## Selecting from crystals of space group P4/mmm that contain silicon by density

Which of 11 crystals of space group P4/mmm that contain silicon has a density of 8.7 g/cm³, within 0.2 g/cm³? We calculate the density for one candidate at a time, with r2SCAN in VASP 6.6.1.

The table gives the known mean atomic mass of each candidate.

```json
[
  {"candidate": "Mg4SiGe", "mean atomic mass (u)": 33.0},
  {"candidate": "TaRu3Si2", "mean atomic mass (u)": 90.1},
  {"candidate": "NiRu2Si2Ge", "mean atomic mass (u)": 64.9},
  {"candidate": "CoNiSi4", "mean atomic mass (u)": 38.3},
  {"candidate": "CoPtSi4", "mean atomic mass (u)": 61.1},
  {"candidate": "CoPdSi4", "mean atomic mass (u)": 46.3},
  {"candidate": "ZnCo2Si", "mean atomic mass (u)": 52.8},
  {"candidate": "Cr5AlSi4", "mean atomic mass (u)": 39.9},
  {"candidate": "La2MgSiO6", "mean atomic mass (u)": 42.6},
  {"candidate": "HfNiSi2", "mean atomic mass (u)": 73.3},
  {"candidate": "IrRuSi2", "mean atomic mass (u)": 87.4}
]
```

We draw on earlier results for crystals of space group P4/mmm that contain silicon. In these, a higher mean atomic mass mostly means a higher density. That steers the choice. We start with Cr5AlSi4. The result is 5.4 g/cm³. The value falls short. We choose NiRu2Si2Ge, whose mean atomic mass of 64.9 u is higher. The calculation yields 8.7 g/cm³. This crystal meets the target. No further calculation is needed.